## Si (diamond): adjusting the shear strain between [001] and [110] to match a given minimum direct gap

We want the shear strain between [001] and [110] that brings the minimum direct gap of Si (diamond) to 2.42 eV, with a tolerance of 0.03 eV. To find it, we run calculations with TASK in GPAW at several settings. The structures used here were relaxed beforehand with r2SCAN. For this exercise, a calculation can be done at 0, +1.5, +3 and +4.5 %, but not in between or beyond these values.

We start at 0 %. The result is 2.79 eV.

We began at one end of the range and got a value above the target. The search can only continue in one direction now. Trying +1.5 % gives 2.62 eV.

The last two runs define a straight line that meets the target at around +3.3 %. At +3 %, the closest setting, we get 2.43 eV.

This is within the tolerance, so the search ends here.